Out of 11 crystals that contain aluminium, one is sought whose density equals 3.00 g/cm³ within 0.10 g/cm³. The density is computed candidate by candidate with optB88-vdW in VASP. For each candidate the mean atomic mass is known in advance, as listed below.

```json
[
  {"candidate": "Al4PN3", "structure": "P-43m", "mean atomic mass (u)": 22.6},
  {"candidate": "AlIn4As5", "structure": "I-4m2", "mean atomic mass (u)": 86.1},
  {"candidate": "CaAl2Ge2", "structure": "P-3m1", "mean atomic mass (u)": 47.9},
  {"candidate": "NbAlO4", "structure": "P-4m2", "mean atomic mass (u)": 30.6},
  {"candidate": "Mn3AlPt4", "structure": "Im-3m", "mean atomic mass (u)": 121.5},
  {"candidate": "GaAlAs2", "structure": "P-4m2", "mean atomic mass (u)": 61.6},
  {"candidate": "TiNbAlC", "structure": "P-6m2", "mean atomic mass (u)": 44.9},
  {"candidate": "TiAl3", "structure": "Cu3Au type", "mean atomic mass (u)": 32.2},
  {"candidate": "Zr2AlSb3", "structure": "P-4m2", "mean atomic mass (u)": 95.8},
  {"candidate": "Al5Ag", "structure": "P4/mmm", "mean atomic mass (u)": 40.5},
  {"candidate": "ZrAlNi2", "structure": "Heusler", "mean atomic mass (u)": 58.9}
]
```

The choice among candidates rests on a trend seen earlier for crystals that contain aluminium. There, a higher density mostly accompanies a higher mean atomic mass.

For the first candidate, ZrAlNi2, the density is 6.83 g/cm³. The target lies below this value. The next crystal should have a lower mean atomic mass, and Al4PN3, at 22.6 u, is chosen. Its result is 2.94 g/cm³. This is the crystal that was looked for. No further candidate needs to be examined.